**Tuning the band gap of Ge3SnSe3S (Pm) by pressure**

This protocol describes a search for the pressure at which the band gap of Ge3SnSe3S (Pm) equals 0.245 eV within 0.020 eV. All runs use rev-vdW-DF2 in VASP. For this question, only the settings 0, 1, 2 and 4 GPa are open to us in the runs.

We start at 0 GPa and obtain 0.663 eV. Because the opening run was made at an extreme setting and already gave a value that is too high, the search can only move in one direction. We continue with 2 GPa, which yields 0.439 eV.

A straight line through the two latest points gives about 3.7 GPa. We run the nearest available setting, 4 GPa, and get 0.248 eV. The result is within the tolerance, which completes the search. In total we made three runs.